# Reaching a set lattice parameter c in TiSnSeO2 (Pmm2) by varying the pressure

I looked for the pressure at which the lattice parameter c of TiSnSeO2 (Pmm2) hits 3.942 Å (tolerance 0.030 Å), using PBEsol in VASP. Runs are only available at 0, 5, 10, 15 and 20 GPa.

The first run, at 15 GPa, gives 3.862 Å. The value is too low, and since pressure usually shortens the lattice parameters, the next run uses 5 GPa. It gives 4.052 Å. A linear estimate from the last two runs points to about 10.8 GPa, so I ran the nearest setting, 10 GPa: 3.925 Å. This is within the tolerance, and the search is done.